This search concerns AlInO3 (P6_3/mmc). We want its effective hole mass to come to 1.402 mₑ, within 0.007 mₑ, by choosing the biaxial strain in the (0001) plane. Each setting is calculated with PBE in CP2K. Before these calculations, all structures were relaxed with r2SCAN. Settings in between cannot be run. The allowed settings are -1.5, -0.75, 0, +0.75 and +1.5 %.

At 0 %, the first run gives 1.460 mₑ. Too high so far. A single run cannot show the direction. We therefore try -1.5 %, which gives 1.567 mₑ.

A linear estimate from the last two runs points to about +0.81 %. We take the nearest setting, +0.75 %. The result is 1.423 mₑ. The last change helped, but not enough. We go on to +1.5 %, which gives 1.405 mₑ. The value lies within the tolerance. We stop after four runs.